Crystals that contain silver with a target density: a computational search

The aim is to find, among 11 crystals that contain silver, a crystal whose density equals 5.685 g/cm³ to within 0.200 g/cm³. Candidates are evaluated successively by PBEsol calculations with GPAW 26.7.0.

The mean atomic mass of each candidate, already known, is listed below.

```
candidate,mean atomic mass (u)
Li2InAg (Heusler),59.1
K2AgAs (Cmcm),65.2
BaMgAgN (F-43m),70.9
Sc2HfNbAg4 (Pmm2),99.1
NiAg2Sn (Heusler),98.3
AgMoO3 (cubic perovskite),50.4
Zn4In2CuAgSe8 (Amm2),80.9
KAgCl2 (P4/mmm),54.5
NaAg2PS4 (I-42m),49.7
Al4CuAg (Cmmm),46.6
CuAgI2 (P3m1),106.3
```

Within crystals that contain silver, a higher mean atomic mass has mostly been found together with a higher density in previous results, and this observation informs which candidate is examined next. For the first candidate, K2AgAs, the calculation yields 3.748 g/cm³. The value lies below the target. The next candidate, NiAg2Sn, has a higher mean atomic mass of 98.3 u and gives 10.019 g/cm³. A straight line through the last two results places the target at a mean atomic mass of about 75.4 u. Among the remaining candidates, BaMgAgN (70.9 u) comes closest and gives 5.692 g/cm³. After three runs, BaMgAgN is found to meet the target, with 5.692 g/cm³.